Looking for a target effective hole mass among crystals of space group Cm

Using GLLB-SC in GPAW, we calculate the effective hole mass of 10 crystals of space group Cm one by one until one comes within 0.030 mₑ of 0.580 mₑ. Before these calculations, all structures were relaxed with PBE. Earlier calculations give the band gap for each candidate:

```
candidate,band gap (eV)
Mg6Te3Se2S,3.787
HfGePb2N4,3.325
Ga4B3P7,1.181
ZnCd3Se4,1.434
Zn2CdHgTe4,0.740
MgZnO2,4.151
Ga3InN4,1.749
MgBeCd2Te4,2.269
Si4GeC5,2.556
Si3Ge2,0.885
```

Earlier results for crystals of space group Cm show that those with a larger band gap mostly have a larger effective hole mass. We use that to pick the next candidate.

Starting with MgZnO2, we get 1.097 mₑ.

Too high, so the next candidate should have a smaller band gap. We take MgBeCd2Te4 (2.269 eV) and get 0.320 mₑ.

A straight line through the last two results puts the target at a band gap of about 2.899 eV. Of the candidates left, Si4GeC5 comes nearest (2.556 eV), and it gives 0.575 mₑ.

The result falls inside the tolerance, so this crystal is the one we were after.